At what share of In replaced by Sc does the volume per atom of AlGaIn2O6 (R3) reach 10.65 Å³, within 0.03 Å³? We answer this with MACE-MPA-0+D3(BJ) calculations in MACE 0.3.16. Runs are limited to 0, 25, 50, 75 and 100 %, and no intermediate settings are available.

The initial calculation at 50 % yields 10.54 Å³.

Because this is below the target and one run cannot show the trend, a second run at 75 % is needed. It yields 10.41 Å³.

A straight line through the last two runs reaches the target at about 29 %. The nearest available setting is 25 %, which gives 10.65 Å³.

The deviation from the target is now within the tolerance. In all, three runs were made.